### Finding the pressure that gives AlB3N4 (P-6m2) a chosen lattice parameter c

Using rev-vdW-DF2 in VASP, we vary the pressure for AlB3N4 (P-6m2) until its lattice parameter c comes to 24.2446 Å, within 0.2000 Å. Runs are possible only at the following settings: 0, 2, 4, 6 and 8 GPa.

The first run, at 6 GPa, gives 23.1681 Å. The value so far is too low. Since pressure usually shortens the lattice parameters, the next run uses 4 GPa, which gives 23.7766 Å.

From the last two runs, a linear estimate places the target at about 2.5 GPa. At 2 GPa, the nearest available setting, we obtain 24.7174 Å. There is no setting that works here. The target of 24.2446 Å falls between the results for 2 GPa and 4 GPa, two neighbouring settings, and both miss it by more than the tolerance. 4 GPa is nearer, at 23.7766 Å. A straight-line estimate gives about 3.0 GPa.